This search covers 10 crystals that contain tantalum, and the aim is a density of states near the Fermi level of 1.4 states/eV per atom within 0.1 states/eV per atom. Candidates are calculated one by one with rev-vdW-DF2 in CP2K 2026.2.

From earlier calculations, the mean nearest-neighbour distances of the candidates are as follows.

```
candidate  structure  mean nearest-neighbour distance (Å)
HfTaSi2       P4/mmm                               2.6130
Hf2Ta3          C2/m                               2.8550
TaNbW2         F-43m                               2.7902
TaWTeSe3        P3m1                               2.6148
TaMoSeS3        P3m1                               2.4707
TaWTeS3         P3m1                               2.5071
HfTaB2        P4/mmm                               2.3419
Ta3Ru          Fm-3m                               2.7855
TiTaVC3         Imm2                               2.1347
TaAl3         I4/mmm                               2.7247
```

In earlier results for crystals that contain tantalum, the density of states near the Fermi level is mostly higher where the mean nearest-neighbour distance is larger. This is used to choose the next candidate. First in line is TaNbW2, whose density of states near the Fermi level is 0.7 states/eV per atom. With the result too low, Hf2Ta3 is chosen for its larger mean nearest-neighbour distance of 2.8550 Å. It yields 1.4 states/eV per atom. That value lies close enough to 1.4 states/eV per atom, and this crystal ends the search after two runs.